Using VASP with r2SCAN, the ionisation energy is calculated for candidates from 11 films that contain thallium, one at a time, until one reaches 5.05 eV within 0.05 eV. Prior to these calculations, all structures had been relaxed using PBEsol.

The candidates and their band gap, as obtained in earlier calculations, are tabulated below.

```json
[
  {"candidate": "In3Tl2I5(001)", "crystal structure": "–", "film": "12 Å, Tl at the surface", "band gap (eV)": 1.79},
  {"candidate": "KMg3Tl2Bi3(100)", "crystal structure": "–", "film": "7 Å, Tl at the surface", "band gap (eV)": 0.47},
  {"candidate": "Tl3IBr2(11-20)", "crystal structure": "P-6m2", "film": "9.1 Å", "band gap (eV)": 2.77},
  {"candidate": "TiTl2F6(11-20)", "crystal structure": "P-3m1", "film": "8.8 Å", "band gap (eV)": 3.91},
  {"candidate": "CsTlICl(110)", "crystal structure": "P4mm", "film": "17.1 Å", "band gap (eV)": 3.11},
  {"candidate": "InTlS2(11-20)", "crystal structure": "R-3m", "film": "7.7 Å", "band gap (eV)": 1.32},
  {"candidate": "AlTlSeS(11-20)", "crystal structure": "R3m", "film": "7.3 Å", "band gap (eV)": 1.51},
  {"candidate": "InTlSe2(101)", "crystal structure": "I4/mcm", "film": "10.4 Å", "band gap (eV)": 1.56},
  {"candidate": "Tl2BrCl(11-20)", "crystal structure": "R-3m", "film": "9.1 Å", "band gap (eV)": 3.32},
  {"candidate": "TlBiTeSe(11-20)", "crystal structure": "R3m", "film": "6.6 Å", "band gap (eV)": 0.41},
  {"candidate": "CsK3Tl2Br6(11-20)", "crystal structure": "–", "film": "7 Å, Tl at the surface", "band gap (eV)": 3.83}
]
```

Earlier results for films that contain thallium show that those with a larger band gap mostly have a higher ionisation energy, and this guides the choice of candidates. Tl2BrCl(11-20) is taken first, and its ionisation energy is 5.73 eV. With the value above the target, a candidate with a smaller band gap is needed, and Tl3IBr2(11-20) (2.77 eV) gives 5.32 eV. This is too high, so a crystal with a smaller band gap comes next: In3Tl2I5(001), whose band gap is 1.79 eV. It gives 5.07 eV. This is the crystal that was sought, and the search ends here.